**Screening crystals of space group P3m1 by minimum direct gap**

Problem: which of 11 crystals of space group P3m1 has a minimum direct gap of 1.318 eV, within 0.050 eV? The minimum direct gap is calculated with PBE in GPAW, one candidate at a time.

The table gives the mean nearest-neighbour distance of the candidates, taken from earlier calculations.

| candidate | mean nearest-neighbour distance (Å) |
|---|---|
| ZnHg2Pb3Te6 | 2.909 |
| YGa3N4 | 2.021 |
| Zn5PbSe3S3 | 2.446 |
| Na2AuBr2Cl | 2.875 |
| Zn5PbS6 | 2.395 |
| Al2InP3 | 2.408 |
| GaIn2P3 | 2.485 |
| SnPb2TeS2 | 3.003 |
| B4Sb2AsP | 2.110 |
| NaAuCl2 | 2.623 |
| Sr3SnSe | 3.223 |

Among crystals of space group P3m1, a larger mean nearest-neighbour distance has mostly gone with a smaller minimum direct gap in earlier results. The search uses this as a guide.

1. The first candidate is Al2InP3. Its minimum direct gap comes out at 1.752 eV.
2. To lower the result, NaAuCl2 is taken next, with a larger mean nearest-neighbour distance of 2.623 Å. It gives 0.300 eV.
3. Linear estimate: mean nearest-neighbour distance about 2.472 Å. Nearest remaining candidate: GaIn2P3, 2.485 Å. Result: 0.454 eV.
4. Since the value is below the target, we move to a smaller mean nearest-neighbour distance and take Zn5PbSe3S3, whose mean nearest-neighbour distance is 2.446 Å. The result is 1.293 eV.

The result is within the tolerance, so this is the crystal that was looked for.